Among 9 crystals that contain iodine, one is sought whose elastic constant C33 equals 15 GPa to within 1 GPa. Candidates are calculated in turn with PBE+D3(BJ), using GPAW. The table below gives, for each candidate, the mean nearest-neighbour distance obtained in earlier calculations.

| candidate | structure | mean nearest-neighbour distance (Å) |
|---|---|---|
| BiSbI6 | R3 | 3.041 |
| Mg2PI | R3m | 2.534 |
| BiI3 | P-31m | 3.096 |
| ZrPI | P3m1 | 2.692 |
| LiAlI4 | P-4m2 | 2.692 |
| MgI2 | R-3m | 2.912 |
| AsI3 | R-3 | 2.836 |
| CuI | wurtzite | 2.594 |
| MgHgI4 | P-4m2 | 2.792 |

For crystals that contain iodine, previous results indicate that the elastic constant C33 is mostly lower where the mean nearest-neighbour distance is larger. The choice of the next candidate is based on this trend. LiAlI4 is calculated first and gives 21 GPa. As the result exceeds the target, the next candidate should have a larger mean nearest-neighbour distance. MgHgI4, with 2.792 Å, gives 15 GPa. Since this result is within the tolerance, the crystal in question is the one looked for.